At what biaxial strain in the (001) plane does the minimum direct gap of TiO2 (I4_1/amd) reach 2.31 eV, to within 0.01 eV? We answer this with calculations using PBEsol in VASP. We are restricted to the settings 0, +1, +2 and +3 %, since runs are possible at these and at no others.

The first run, at +3 %, gives 2.27 eV. With the first run made at a limit of the range and its value too low, settings on only one side are left for consideration. +1 % is selected next. The result is 2.36 eV. From a linear estimate, about +2.1 % should hit the target. The closest available setting is +2 %, and its result is 2.31 eV. This is within the tolerance, so the search stops here.